**A crystal with a chosen mean nearest-neighbour distance among crystals that contain yttrium**

Using MACE-MPA-0 in MACE 0.3.16, we calculate the mean nearest-neighbour distance of 13 crystals that contain yttrium one after another until one reaches 2.8431 Å within 0.0300 Å. The table below lists the mean atomic mass of each candidate, which is known beforehand.

\begin{tabular}{lrr}
\hline
candidate & structure & mean atomic mass (u) \\
\hline
YNi2Ge2 & I4/mmm & 70 \\
YSc2AlN4 & P4mm & 33 \\
YTiAl2O6 & I-42m & 29 \\
YTaW3Mo & R3m & 153 \\
YSi & Cmcm & 58 \\
LaY3O6 & P3m1 & 50 \\
Y2GaInO6 & P-6m2 & 46 \\
Ce2YScO6 & P3m1 & 51 \\
YSc3B2N6 & Cm & 27 \\
YCo3Ir2 & P6/mmm & 108 \\
YAlO3 & Pnma & 33 \\
Y2ZrPbO6 & R32 & 57 \\
YGaN2 & Cm & 47 \\
\hline
\end{tabular}

The choice follows a trend from earlier results for crystals that contain yttrium: those with a higher mean atomic mass mostly show a larger mean nearest-neighbour distance.

A first calculation for YAlO3 gives 1.9923 Å.

Being below the target, this points to a crystal with a higher mean atomic mass, and YCo3Ir2, at 108 u, yields 2.6055 Å.

Since the result is too low, the next candidate has a higher mean atomic mass. For YTaW3Mo (153 u), we obtain 2.8399 Å.

With this result, the search finds the crystal that matches the target of 2.8431 Å.